Out of 12 crystals that contain gallium, which has a band gap of 1.20 eV, within 0.08 eV? I computed candidates one after another with PBEsol in Quantum ESPRESSO 7.5.

Each candidate's mean atomic mass is known in advance:

| candidate | mean atomic mass (u) |
|---|---|
| Al2GaInSb2As2 (Fmm2) | 79 |
| AlGaBiP (P3m1) | 84 |
| Ga3As2P (I-4m2) | 65 |
| Ga3AsN2 (P6_3mc) | 52 |
| MnGaPt2 (Heusler) | 129 |
| Ga4AsP3 (P3m1) | 56 |
| ScGa2InB4N8 (C2) | 28 |
| Al4Ga2As3P3 (Pm) | 47 |
| NbGaO4 (I-4m2) | 38 |
| Al2GaBAs4 (Cm) | 54 |
| ScGa2N3 (I-4m2) | 38 |
| ScGaN2 (Fd-3m) | 36 |

Going by past results for crystals that contain gallium, those with a higher mean atomic mass mostly show a smaller band gap, and the candidate is chosen accordingly.

First up: MnGaPt2, giving 0.00 eV. Fell short. Next, AlGaBiP, whose mean atomic mass is lower at 84 u, gives 0.00 eV. As the value fell short of the target, Al4Ga2As3P3, whose mean atomic mass is lower at 47 u, was calculated next and gave 1.17 eV. So this one matches 1.20 eV, and the search ends here.